Among 9 crystals of space group P3m1, we look for an elastic constant C12 of 36 GPa, allowing 5 GPa. Candidates are calculated one after another with PET-MAD-S 1.6 in UPET. Earlier calculations give the volume per atom of each candidate, listed below.

```json
[
  {"candidate": "Cd4Hg2Te3Se3", "volume per atom (Å³)": 32.18},
  {"candidate": "TaNb2VN4", "volume per atom (Å³)": 10.33},
  {"candidate": "TaW3CN3", "volume per atom (Å³)": 10.42},
  {"candidate": "Ta2VCN2", "volume per atom (Å³)": 10.30},
  {"candidate": "BaCd2TeC", "volume per atom (Å³)": 25.96},
  {"candidate": "Al2InAsP2", "volume per atom (Å³)": 23.00},
  {"candidate": "Ca2AsCl", "volume per atom (Å³)": 29.94},
  {"candidate": "Hf2TiC2N", "volume per atom (Å³)": 11.49},
  {"candidate": "HgGeN2", "volume per atom (Å³)": 13.78}
]
```

Earlier results for crystals of space group P3m1 show that those with a larger volume per atom mostly have a lower elastic constant C12, which guides our choice among them. Our first calculation, for TaW3CN3, yields 181 GPa. The value is above the target. The next candidate should have a larger volume per atom. Cd4Hg2Te3Se3 has 32.18 Å³, and it gives 35 GPa. With this result the crystal meets the target of 36 GPa, and we stop after two runs.